Finding a given electronic permittivity among crystals that contain titanium

The question is which of 17 crystals that contain titanium has an electronic permittivity of 8.262, within 0.200. The electronic permittivity is calculated with PBEsol in VASP, one candidate at a time.

Earlier calculations give the minimum direct gap of each candidate, as listed in the table below.

```
candidate              minimum direct gap (eV)
Ca2TiSnO6 (I4/m)                         3.153
TiAg4S4 (I-42m)                          1.665
ZrTiSi2O8 (Pm)                           4.266
CsTiTlH6 (P3m1)                          1.602
ZrTiO4 (I4_1/amd)                        3.432
ZrHfTi2O8 (I-4)                          3.311
TiCoBi (half-Heusler)                    1.626
TiSi3O8 (C2/m)                           1.705
CaTiO3 (Amm2)                            2.788
Sc2TiSiO7 (Cm)                           4.173
TiSiN2O (Cc)                             2.498
Mg2HfTiO6 (R3)                           3.826
TiO2 (P6_222)                            3.471
KLaTi2O6 (Amm2)                          2.045
ZrHfTi2O8 (Imm2)                         2.527
TiSiO4 (I4_1md)                          1.530
Cs2TiF6 (P-3m1)                          5.001
```

The choice is guided by earlier results for crystals that contain titanium, in which the electronic permittivity mostly falls as the minimum direct gap rises. The first candidate is ZrTiO4, with a calculated electronic permittivity of 5.226. The value is too low, which points to a smaller minimum direct gap. The next choice, CaTiO3 at 2.788 eV, yields 5.751. As the result is too low, the search moves to a smaller minimum direct gap and takes KLaTi2O6 (2.045 eV), which comes out at 6.424. That is too low, so a crystal with a smaller minimum direct gap is chosen next: CsTiTlH6, whose minimum direct gap is 1.602 eV. It gives 8.229. The result lies within the allowed deviation from the target, and this crystal ends the search.